The search concerns 12 crystals that contain cadmium, and the goal is a formation energy of -1.39 eV/atom, within 0.05 eV/atom. With PBEsol in Quantum ESPRESSO, the candidates are calculated one at a time. Values of the volume per atom, known from earlier calculations, are available for all candidates and are gathered below.

```
candidate  structure  volume per atom (Å³)
Zn6CdHgS8       P3m1                  20.5
Ba3Zn2Cd       P-3m1                  33.2
Al4CdCuO8      F-43m                  10.0
CdSiP2         I-42d                  20.8
MgCd3O4        P-43m                  15.0
CdSiP2           R3m                  21.5
Cd7Pd3         Im-3m                  20.1
Cd2HgSeS2      I-4m2                  26.1
Cd3SnS4       P4/mmm                  20.6
CdS        NiAs type                  20.1
InCdSbSe         R3m                  31.4
ZnCdHgTe3       P3m1                  32.3
```

Earlier results for crystals that contain cadmium show that those with a larger volume per atom mostly have a higher formation energy. This trend guides the choice of candidates.

The search starts with CdSiP2 (I-42d). Its formation energy is -0.21 eV/atom.

The result lies above the target. The next candidate therefore has a smaller volume per atom, namely Al4CdCuO8 at 10.0 Å³, and gives -2.40 eV/atom.

According to a straight line through the two most recent results, the target corresponds to a volume per atom of about 15.0 Å³. Of the crystals not yet calculated, MgCd3O4, with 15.0 Å³, lies nearest, and it gives -1.40 eV/atom.

Here the target of -1.39 eV/atom is met, and the crystal in question has been found after three runs.